The question is which of 11 crystals of space group Cm that contain nitrogen has a band gap of 3.494 eV, within 0.100 eV. We calculate the band gap one candidate at a time, with HSE06@PBE in GPAW. The crystal structures were relaxed beforehand with PBE.

We already know the mean atomic mass of all candidates, as follows.

```
candidate   mean atomic mass (u)
HfSiN2O                    50.12
YAl3In4N8                  46.32
Y2In3BN6                   51.43
Ga2InBN4                   40.14
Y2InBN4                    44.93
KAgN2O4                    29.87
AlGa2BN4                   29.16
YGaIn2N4                   55.54
Al4GaInN6                  31.38
Al2GaIn2N5                 42.34
Al6Ga2P7N                  33.26
```

We are guided by earlier results for crystals of space group Cm that contain nitrogen, in which those with a higher mean atomic mass mostly show a smaller band gap.

1. Our first choice is Al6Ga2P7N. The result is 1.323 eV.
2. We are below the target, so we move to a lower mean atomic mass and take AlGa2BN4 (29.16 u). The result is 3.936 eV.
3. Treating the last two results as lying on a straight line, we expect the target near a mean atomic mass of 29.85 u. We take KAgN2O4, whose mean atomic mass of 29.87 u is closest, and get 3.905 eV.
4. The result exceeds the target. Next comes Al4GaInN6, with a higher mean atomic mass of 31.38 u, and it gives 3.518 eV.

So this is the crystal in question, and no further candidates need to be checked.